Finding a crystal with a given estimated Vickers hardness among crystals of space group P3m1 that contain carbon

Here is a search problem. Which of these 11 crystals of space group P3m1 that contain carbon has an estimated Vickers hardness of 24.6 GPa to within 0.8 GPa? We answer it with the unnamed code at the PBEsol level, one candidate after another. Earlier calculations give the formation energy for each candidate, as listed here.

```
candidate,formation energy (eV/atom)
GeSn2C,0.64
Si7GeC8,-0.19
GeC,0.36
Ge3C,0.56
SiSnC2,0.40
Si4GeC,0.29
Si7SnC8,-0.07
Si2Ge3C,0.40
Si11C,0.16
Ge3Sn2C,0.41
Si2Ge2SnC,0.27
```

For crystals of space group P3m1 that contain carbon, earlier results show the formation energy and the estimated Vickers hardness mostly moving in opposite directions, so a higher formation energy suggests a lower estimated Vickers hardness. That guides our choice.

1. Our first calculation is for GeC, and it gives an estimated Vickers hardness of 23.0 GPa.
2. Being below the target, the result points to a lower formation energy. For Si4GeC (formation energy 0.29 eV/atom), the calculation gave 7.7 GPa.
3. This time the rule of thumb failed: Si4GeC took us further from the target. The formation energy alone does not decide the outcome. Since the result is too low, Si7GeC8 comes next. Its formation energy of -0.19 eV/atom is lower. The calculation gives 27.3 GPa.
4. A straight line through the last two results puts the target at a formation energy of about -0.12 eV/atom. Of the remaining candidates, Si7SnC8 comes nearest (-0.07 eV/atom), and it gives 24.5 GPa.

This crystal meets the target, and we have found it after four runs.